I want the basal-plane lattice thermal conductivity at 300 K of GaN (wurtzite) to come to 263.4 W/(m K), within 2.0 W/(m K), and I search for the biaxial strain in the (0001) plane that achieves this with PBEsol calculations in VASP. You can choose among -2.25, -1.5, -0.75 and 0 %, since these are the settings at which runs can be done.

I begin with -0.75 %, which yields 234.9 W/(m K). I am below the target and do not yet know in which direction to go. At -1.5 % I get 250.8 W/(m K). According to a linear estimate from the last two runs, about -2.09 % should hit the target. The nearest available choice is -2.25 %. It yields 264.1 W/(m K). The result lies within the tolerance, so I am done after three runs.